# Finding the pressure that gives ZnSnO3 (R32) a target minimum direct gap

We look for the pressure that brings the minimum direct gap of ZnSnO3 (R32) to 3.301 eV, allowing a deviation of 0.010 eV. Each run uses HSE06@PBE in GPAW. These calculations use structures that had already been relaxed with PBEsol. The available settings are 0, 2.5, 5 and 7.5 GPa, and no other values can be run.

The search begins with a run at 0 GPa, which gives 3.058 eV.

Next comes 5 GPa, which gives 3.225 eV. It is chosen because the first run, made at the extreme setting, gave a value that was too low, so only settings on the opposite side are left to try.

A straight line through the last two runs reaches the target at about 7.3 GPa. The nearest available setting is 7.5 GPa, which gives 3.298 eV.

Since this value lies within the tolerance, no further run is needed.